It is to be determined at which pressure the volume per atom of MnFe6Pt (Cmmm) is 12.095 Å³, with a tolerance of 0.020 Å³. PBE calculations in VASP 6.6.1 are used for this. For this question, results can be obtained at 0, 1.5, 3 and 4.5 GPa only.

A first run was made at 0 GPa, giving 12.216 Å³.

It is known that pressure lowers the volume per atom. As the current value is too high, 3 GPa is chosen for the next run, and a value of 11.996 Å³ is obtained.

A linear estimate from the last two runs places the target near 1.6 GPa. The closest available setting is 1.5 GPa, where 12.103 Å³ was obtained.

The value is accepted, since it falls within the tolerance of the target. The search ends after three runs.